Calculations with PBEsol, done in GPAW, are used to find the pressure at which the band gap of YAlInN3 (Imm2) comes to 1.53 eV, within a tolerance of 0.02 eV. For reference, the available settings are 0, 4, 8 and 16 GPa, and no others.

At 0 GPa, the first calculation yields 1.40 eV. Since the first run already used the outermost setting and fell short, only one side of the range is left to try. With 4 GPa, the value comes out at 1.52 eV. This lies within the tolerance, so the search ends after two runs.